### A crystal with a set transverse speed of sound, sought among crystals that contain rhenium

We look among 8 crystals that contain rhenium for one with a transverse speed of sound of 4.1 km/s, within 0.1 km/s. The candidates are calculated one after the other with r2SCAN, using VASP.

For each candidate, the volume per atom is already known from previous calculations. These values are collected below.

```
candidate         volume per atom (Å³)
K2ReI6 (Fm-3m)                    40.9
Os7Re (P-6m2)                     14.1
OsRe7 (P-6m2)                     14.6
ReO3 (ReO3 type)                  13.4
K2ReBr6 (Fm-3m)                   31.7
ReMoO6 (P4mm)                     13.6
Cs2ReCl6 (Fm-3m)                  30.9
OsRe (Pmma)                       14.3
```

Within crystals that contain rhenium, earlier calculations suggest that a larger volume per atom usually comes with a lower transverse speed of sound. That tendency guides which candidate is tried next.

For the first candidate, K2ReBr6, the transverse speed of sound comes out at 1.4 km/s. Since the value falls short of the target, the next candidate should have a smaller volume per atom. This is ReO3, at 13.4 Å³, which yields 4.3 km/s. The last two results, taken on a straight line, point to a volume per atom of about 14.7 Å³. We therefore take OsRe7, whose volume per atom of 14.6 Å³ is nearest, and obtain 3.0 km/s. That is too low, so the next candidate is a crystal with a smaller volume per atom: ReMoO6, whose volume per atom is 13.6 Å³. It gives 4.1 km/s. This crystal is therefore the one we were looking for, and no further candidates need checking.